The aim here is to identify, among 9 crystals of space group Pmmm, a crystal whose formation energy equals -1.32 eV/atom within 0.09 eV/atom. Candidates are calculated one after another with PBE in Quantum ESPRESSO. Known values of the mean atomic mass for all candidates are collected in the table below.

<table>
<tr><th>candidate</th><th>mean atomic mass (u)</th></tr>
<tr><td>Ta5NbC6</td><td>89</td></tr>
<tr><td>NiAg2Pd</td><td>95</td></tr>
<tr><td>HfTi3</td><td>81</td></tr>
<tr><td>V2SiGe</td><td>51</td></tr>
<tr><td>Zr3HfS8</td><td>59</td></tr>
<tr><td>Zr3Hf</td><td>113</td></tr>
<tr><td>SiGeO4</td><td>27</td></tr>
<tr><td>TaCoCuIr</td><td>124</td></tr>
<tr><td>HfTi2NbO8</td><td>41</td></tr>
</table>

Among crystals of space group Pmmm, a higher mean atomic mass has in earlier results mostly gone together with a higher formation energy. The search draws on this tendency. The first calculation, for Ta5NbC6, gives a formation energy of -0.66 eV/atom. Being too high, this value points to a crystal with a lower mean atomic mass. Zr3HfS8, with 59 u, is calculated next and gives -1.28 eV/atom. Accordingly, this is the crystal that was looked for, and no further candidates need be examined.